Strain along [110] under uniaxial stress as a means of setting the band gap of CdSiP2 (I-42d)

For CdSiP2 (I-42d), we seek the strain along [110] under uniaxial stress that yields a band gap of 1.690 eV to within 0.004 eV, by means of r2SCAN calculations in the unnamed plane-wave code. The search is restricted to the discrete settings -2.4, -1.6, -0.8 and 0 %.

At 0 %, the first run returns 1.604 eV.

Because the first run, performed at the limiting setting, fell short of the target, the search is confined to one side, and -0.8 % is evaluated next, yielding 1.639 eV.

The last two runs, joined by a straight line, indicate a setting of about -1.97 %. The nearest available choice is -1.6 %, returning 1.667 eV.

A straight line through the last two runs reaches the target at approximately -2.26 %. The nearest available setting, -2.4 %, gives 1.688 eV.

Agreement with 1.690 eV is thus achieved within the tolerance, concluding the search after four runs.